Aim of these runs: find the pressure at which the lattice parameter c of CsLiCoF4 (P4/mmm) comes to 6.694 Å within 0.020 Å. Method: PET-OMat-S+D3(BJ), program: UPET 0.3.1. I can only run the calculations at 0, 1.5, 3 and 4.5 GPa.

First run at 4.5 GPa: 6.625 Å. Pressure usually shortens the lattice parameters. With the current value too low, that points me to 1.5 GPa, and the run there gives 6.881 Å. The linear estimate from the last two runs is about 3.7 GPa. Nearest setting available: 3 GPa. Result: 6.739 Å. Neither 3 GPa nor 4.5 GPa gets within the tolerance of the target, although 6.694 Å lies between their results and no setting lies between them. I record 3 GPa as closest, at 6.739 Å. By linear interpolation, 6.694 Å would be reached at about 3.6 GPa.